Among 12 crystals of space group Pm, which one reaches a minimum direct gap of 6.597 eV, within 0.100 eV? Candidates are calculated one by one with mBJ in VASP. Before these runs, all structures were relaxed with PBEsol. Below is the mean atomic mass of each candidate, which is known in advance.

| candidate | mean atomic mass (u) |
|---|---|
| ZrHfTi2Se8 | 83.1 |
| ZnSnS2 | 62.1 |
| KInH2Se2 | 52.3 |
| Al3BiO6 | 38.6 |
| Ag2H2SO | 44.3 |
| Si2GeSnO8 | 31.3 |
| RbNaH2O2 | 23.7 |
| CdSiH2O4 | 25.8 |
| AlGa3As3P | 61.5 |
| Si2Ge3SnN8 | 36.1 |
| HfSi2GeO8 | 36.3 |
| ZrHf2TiO8 | 52.0 |

Earlier results for crystals of space group Pm show that those with a higher mean atomic mass mostly have a smaller minimum direct gap, which helps guide the choice. A first run on Si2Ge3SnN8 yields 3.497 eV. Too low. Moving to a lower mean atomic mass, the next candidate is RbNaH2O2 at 23.7 u, giving 6.605 eV. This crystal matches 6.597 eV within tolerance, which ends the search.